# The formation energy of crystals of space group R3m that contain phosphorus: a targeted search

Which of 11 crystals of space group R3m that contain phosphorus has a formation energy of -0.225 eV/atom, within 0.020 eV/atom? The candidates are calculated one by one with WC in SIESTA. The mean atomic mass of each candidate is already known and is listed below.

| candidate | mean atomic mass (u) |
|---|---|
| B5Sb2P3 | 39.05 |
| AlIn3P4 | 61.92 |
| Al2AsP | 39.96 |
| Al4GaAsP4 | 37.65 |
| GaIn3P4 | 67.26 |
| Ga2AsP | 61.34 |
| AlSb6As3P4 | 79.01 |
| Ga3In2Sb4P | 95.68 |
| AlIn6As3P4 | 76.04 |
| In2AsP | 83.88 |
| Al5Sb2P3 | 47.14 |

In earlier results for crystals of space group R3m that contain phosphorus, the mean atomic mass and the formation energy mostly rise together: a higher mean atomic mass goes with a higher formation energy. This is used to select candidates.

1. For Ga3In2Sb4P, the first candidate, the calculated formation energy is -0.074 eV/atom.
2. This is too high, so a crystal with a lower mean atomic mass is taken next: AlSb6As3P4, whose mean atomic mass is 79.01 u. It gives 0.150 eV/atom.
3. Against the rule of thumb, AlSb6As3P4 lies further from the target than the previous candidate. The mean atomic mass alone therefore does not determine the result, and the search proceeds. As the value exceeds the target, the next candidate is chosen with a lower mean atomic mass. This is Al2AsP (39.96 u), which yields -0.529 eV/atom.
4. A straight line through the last two results puts the target at a mean atomic mass of about 57.44 u. Of the remaining candidates, Ga2AsP comes nearest (61.34 u), and it gives -0.350 eV/atom.
5. A straight line through the last two results puts the target at a mean atomic mass of about 76.27 u. Of those left, AlIn6As3P4 comes nearest (76.04 u), and it gives -0.231 eV/atom.

The target is reached with AlIn6As3P4, whose calculated value is -0.231 eV/atom, after five runs.